We search 9 crystals of space group R-3m that contain germanium for a Young's modulus of 120.54 GPa, within 9.00 GPa. The calculations use MACE-MPA-0 in MACE 0.3.16. One candidate is done at a time. From earlier calculations, the volume per atom is known for every candidate. It is listed below.

```
candidate    volume per atom (Å³)
Hf3Ge3N8                     11.9
SiGe                         21.7
ZrGeO4                       10.4
Mg3ZnGe2O8                   10.6
Ge3Sn3As8                    25.4
Ge3Sn3P8                     22.0
CaGe2                        24.0
Ge3Sn3N8                     11.8
GeSb2Te2Se2                  27.4
```

The choice rests on earlier results for crystals of space group R-3m that contain germanium. In these, the Young's modulus mostly falls as the volume per atom rises. The search begins with Mg3ZnGe2O8, whose Young's modulus is 215.53 GPa. The result is above the target. So the next pick is SiGe, with a larger volume per atom of 21.7 Å³. It gives 117.64 GPa. That is close enough to 120.54 GPa. This crystal is the answer.